Adjusting share of Al replaced by Y to obtain a given volume per atom for Al2O3 (R-3c)

Using SIESTA 5.4.2 with PBEsol, I determine at which share of Al replaced by Y the volume per atom of Al2O3 (R-3c) is 10.12 Å³, to within 0.20 Å³. My calculations are restricted to the settings 0, 25, 50, 75 and 100 %, so I cannot evaluate any value in between.

The first run, at 0 %, gives 8.62 Å³. Because the starting setting was already at the edge of the range and its result was too low, the search can only move in one direction. I take 25 % and obtain 9.65 Å³. The value moved toward the target without reaching it, so I continue to 50 %. It gives 10.12 Å³. The result lies within the tolerance. I end the search after three runs.